The question is which of 10 films with (010) faces has an electron affinity of 3.686 eV, within 0.100 eV. We calculate the electron affinity one candidate at a time, with r2SCAN+rVV10 in the unnamed plane-wave code. The geometry of each crystal comes from an earlier relaxation with r2SCAN. Before choosing, we list the band gap of each candidate, which earlier calculations have already provided.

| candidate | crystal structure | film | band gap (eV) |
|---|---|---|---|
| PbSO3(010) | P2_1/m | 5.3 Å | 3.8 |
| CrIn2TeO8(010) | Cmmm | 3.4 Å | 0.3 |
| GaIn3P4(010) | Cm | 4.1 Å | 2.1 |
| TaVO5(010) | P2_1/m | 9.3 Å | 1.5 |
| ZnCd2Hg3Te3S3(010) | Cm | 13.0 Å | 0.8 |
| SnPb4Te2S3(010) | I4mm | 6.2 Å | 0.8 |
| Cd2Hg3Te3Se2(010) | Cm | 9.2 Å | 1.2 |
| Cu2GeSe3(010) | Cc | 11.9 Å | 0.3 |
| CdPbAsP(010) | Cc | 12.9 Å | 0.4 |
| LiCoF4(010) | P2_1/c | 9.6 Å | 0.9 |

We are guided by earlier results for films with (010) faces, in which those with a larger band gap mostly show a smaller electron affinity.

We start with LiCoF4(010), which gives 7.500 eV.

That is too high, so we turn to a crystal with a larger band gap: PbSO3(010), whose band gap is 3.8 eV. It gives 2.646 eV.

Too low. The next candidate, GaIn3P4(010), has a smaller band gap of 2.1 eV and gives 3.568 eV.

If we draw a straight line through the last two results, the target falls at a band gap of roughly 1.9 eV. The closest candidate left is TaVO5(010), at 1.5 eV, which yields 5.174 eV.

Let us take stock. The results so far, read together with the guiding rule, place the wanted band gap between 1.5 eV and 2.1 eV, with 3.686 eV as the aim. No candidate we have not yet tried falls inside that window, so the search stops here. The nearest we came was 3.568 eV, for GaIn3P4(010).